For TiCoNiSi3 (R3m), the biaxial strain in the (0001) plane was varied to bring the in-plane stress to 3.8 GPa, within 0.4 GPa. Each run was a PET-OMat-S calculation in UPET. Calculations could be done only for the settings -2, -1, +1 and +2 %, and no values between or beyond these were available.

The first setting tried was +2 %, and the result was 4.5 GPa. At this point the value was too high. From physics, more stretching needs more tensile stress. Following this, -1 % was run next and gave -3.0 GPa. Because the target lay between the values at -1 % and +2 %, the next run was placed at +1 %, in between, and it gave 2.4 GPa. No setting met the tolerance. Neighbouring settings +1 % and +2 % gave results on either side of 3.8 GPa, yet both were too far from it. Of the two, +2 % came closest with 4.5 GPa. Interpolating linearly between them gave an estimate of about +1.7 %.